**Finding the pressure for a set density in Ga4AsP3 (Amm2)**

At which pressure does the density of Ga4AsP3 (Amm2) come to 4.558 g/cm³, within 0.030 g/cm³? Calculations with PBE in the unnamed plane-wave code answer this. Only the settings 0, 1.5, 3 and 6 GPa are available for this search.

Starting at 3 GPa, the calculation gives 4.472 g/cm³. So far the result is too low, and pressure raises the density. The next run therefore uses 6 GPa and yields 4.620 g/cm³. No available setting meets the target of 4.558 g/cm³. It lies between the results for the neighbouring settings 3 GPa and 6 GPa, neither of which comes close enough. The nearer one, 6 GPa, gives 4.620 g/cm³, and linear interpolation places the target near 4.7 GPa.